Among 10 crystals of space group Cmmm, we seek a crystal whose minimum direct gap equals 1.90 eV to within 0.06 eV. Candidates are calculated one after the other with SCAN, using GPAW 26.7.0. All calculations use structures relaxed beforehand with PBEsol. The following table lists the candidates together with the mean atomic mass of each, already known.

| candidate | mean atomic mass (u) |
|---|---|
| ZrGeO4 | 38.0 |
| TiSiO4 | 23.3 |
| HfTiO4 | 48.4 |
| HfGeO4 | 52.5 |
| ZrSnO4 | 45.7 |
| YTaO4 | 55.6 |
| TiGeO4 | 30.7 |
| LuTaO4 | 70.0 |
| SnSiO4 | 35.1 |
| HfSnO4 | 60.2 |

Within crystals of space group Cmmm, those with a higher mean atomic mass have in earlier results mostly shown a larger minimum direct gap. The next candidate is chosen with this in mind.

Starting with ZrSnO4, one obtains 2.82 eV. Being above the target, the result points to a crystal with a lower mean atomic mass. For TiSiO4, with 23.3 u, the calculation gives 1.55 eV. A straight line through the last two results places the target at a mean atomic mass of about 29.5 u. Of the remaining candidates, TiGeO4 comes nearest (30.7 u), and it gives 1.72 eV. A linear estimate from the last two results puts the target near a mean atomic mass of 38.5 u. The closest remaining candidate is ZrGeO4, with 38.0 u, which yields 1.91 eV. With this result the search among the crystals is complete, after four runs.